## Selection from films with (100) faces on the basis of electron affinity

For a set of 10 films with (100) faces, a candidate with an electron affinity of 3.58 eV, within 0.20 eV, was sought. The calculations were performed with the unnamed plane-wave code and r2SCAN+D3(BJ)-ATM, one candidate at a time. The band gap of each candidate, as known from earlier calculations, is listed in the following table.

| candidate | crystal structure | film | band gap (eV) |
|---|---|---|---|
| Ba2ZrO4(100) | I4/mmm | 10.4 Å | 3.10 |
| Mg2ZnCd2S5(100) | Imm2 | 6.0 Å | 2.51 |
| Sr3Ca3Ti6Se4O14(100) | – | 8 Å, Se at the surface | 1.18 |
| SiGeO4(100) | Cmmm | 6.1 Å | 4.15 |
| Sr3Ca3Ti6S4O14(100) | – | 8 Å, S at the surface | 1.63 |
| In2AgAsSe2(100) | I-4m2 | 4.3 Å | 0.59 |
| CsCSN(100) | Pnma | 12.3 Å | 4.88 |
| AgSbS(100) | Pnma | 12.3 Å | 0.46 |
| Sr2ZrTiO6(100) | I4/m | 5.6 Å | 4.07 |
| Al2GaInN4(100) | I-4 | 6.8 Å | 0.44 |

Among films with (100) faces, a larger band gap has been found in earlier results to go mostly with a smaller electron affinity, and the selection was guided accordingly.

1. A value of 4.36 eV was obtained for the first candidate, AgSbS(100).
2. Since the value exceeded the target, Sr3Ca3Ti6Se4O14(100), with a larger band gap of 1.18 eV, was calculated next, yielding 5.87 eV.
3. The result for Sr3Ca3Ti6Se4O14(100) moved away from the target, contrary to the rule of thumb, which indicates that the band gap is not the only factor. The search was nevertheless continued. Since the value exceeded the target, Mg2ZnCd2S5(100), with a larger band gap of 2.51 eV, was calculated next, yielding 3.59 eV.

This crystal is therefore the one that was sought, and the search was ended.